Question: which of these 12 crystals that contain phosphorus reaches a transverse speed of sound of 3.4 km/s, within 0.1 km/s? We answer it with PET-OMAD-S in UPET, one candidate per run.

We already know the mean atomic mass of all candidates. The table gives it.

```
candidate      structure  mean atomic mass (u)
AlIn5Sb4P2          P3m1                 95.84
CaGa2P2         P6_3/mmc                 48.29
Ag2SbPS4            C2/m                 62.09
Al8Sb3As2P3           Pm                 51.49
Ga3SbPN             P3m1                 62.65
CaNi2P2           I4/mmm                 43.88
Al7InSb3As2P3         Pm                 56.98
BaSrFe4P4           Cmmm                 57.22
CaPd2P2           I4/mmm                 62.97
Ga2In2Sb3P         P-42m                 95.67
AlGa3P4            P-4m2                 45.01
Al6Sb2AsP3          P3m1                 47.77
```

For crystals that contain phosphorus, earlier results show that a higher mean atomic mass mostly goes with a lower transverse speed of sound. We use this to pick the next candidate.

First we calculate Al7InSb3As2P3. Its transverse speed of sound is 2.9 km/s.

The result is too low. Next comes a crystal with a lower mean atomic mass. We take CaNi2P2 (43.88 u) and get 3.8 km/s.

A straight line through the last two results puts the target at a mean atomic mass of about 49.70 u. Of the crystals left, CaGa2P2 comes nearest, with 48.29 u. It gives 3.4 km/s.

This value is close enough to 3.4 km/s. We have found our crystal.